We sought the pressure at which the minimum optical phonon frequency of VB2 (P6/mmm) reaches 486.8 cm⁻¹, within 2.0 cm⁻¹, using PBEsol calculations in Quantum ESPRESSO. Runs can be carried out only at 0, 5, 10 and 15 GPa, with no intermediate settings.

A first calculation at 5 GPa gives a value of 499.2 cm⁻¹. As the value exceeds the target and one run alone gives no indication of direction, we tried 0 GPa next and obtained 486.0 cm⁻¹. The result lies close enough to 486.8 cm⁻¹ to fall within the tolerance, and no further runs are needed. Interpolation between the runs places the setting for exactly 486.8 cm⁻¹ at roughly 0.30 GPa.